### A target elastic constant C33 among crystals that contain silicon

The target is an elastic constant C33 of 39.04 GPa, with a tolerance of 7.00 GPa. We compute candidates from 10 crystals that contain silicon one after the other, using PET-OMat-S in UPET 0.3.1. The following table gives the mean nearest-neighbour distance of the candidates, as obtained in earlier calculations.

| candidate | structure | mean nearest-neighbour distance (Å) |
|---|---|---|
| ZrHfSiGeS2 | P-4m2 | 2.64 |
| HfNiRuSi2 | I-4m2 | 2.45 |
| SrTi2Si2 | P-3m1 | 2.71 |
| VSiGe | P4/nmm | 2.60 |
| Ti2PdSi2 | P4/mbm | 2.46 |
| Ti2V2Si4As3P | I4mm | 2.55 |
| VNi2RuSi8 | P4/mmm | 2.38 |
| SiPb3 | P6_3mc | 2.80 |
| HfSiSn2O8 | I-4 | 1.89 |
| TaAl5Si2C4 | P-3m1 | 2.18 |

Among crystals that contain silicon, a larger mean nearest-neighbour distance has mostly gone together with a lower elastic constant C33 in earlier results, and the search makes use of this.

We start with VNi2RuSi8. The calculation gives 236.32 GPa. The result lies above the target. We move to a larger mean nearest-neighbour distance and choose SiPb3 (2.80 Å), which yields 41.66 GPa. That is within the tolerance, so the search has found its crystal.